Which of 10 crystals of space group P4/mmm has a density of 10.18 g/cm³, within 0.50 g/cm³? To find out, we calculate the density for one candidate after another with PBE in VASP. We already have the mean atomic mass for all candidates, and it is listed here.

```
candidate  mean atomic mass (u)
Na6IClO2                     33
CoNiW2                      121
NaCuBr2                      62
CuRu                         82
NbAlCo2                      59
NiTc                         78
CdPt5As                     166
Mg6InSn                      47
NiRu                         80
Hf2CN                        96
```

To pick candidates, we rely on what earlier results for crystals of space group P4/mmm show: those with a higher mean atomic mass mostly also have a higher density.

1. For NaCuBr2, the first candidate, the calculation yields 4.45 g/cm³.
2. Because the result is too low, we choose Hf2CN next, whose mean atomic mass of 96 u is higher. Its value is 13.15 g/cm³.
3. Drawing a straight line through the two latest results suggests a mean atomic mass of roughly 84 u. The closest remaining crystal is CuRu, at 82 u, which yields 10.41 g/cm³.

With this result the search is complete, as this crystal is the one we set out to find.